Finding the biaxial strain in the (001) plane that gives In4TeSe2S (Cm) a target mean nearest-neighbour distance

The question here is at which biaxial strain in the (001) plane the mean nearest-neighbour distance of In4TeSe2S (Cm) reaches 2.7767 Å, within 0.0010 Å, and we answer it with r2SCAN calculations in VASP 6.6.1. The calculations can only be carried out at 0, +0.75, +1.5 and +2.25 %, so the answer has to come from among these settings.

The first run, at +1.5 %, gives 2.7862 Å.
Our current value is too high. Physics points the way here: stretching a crystal usually moves its atoms apart. Following that, we moved to +0.75 % and obtained 2.7771 Å.
This lies within the tolerance of the target, so the search ends here, after two runs.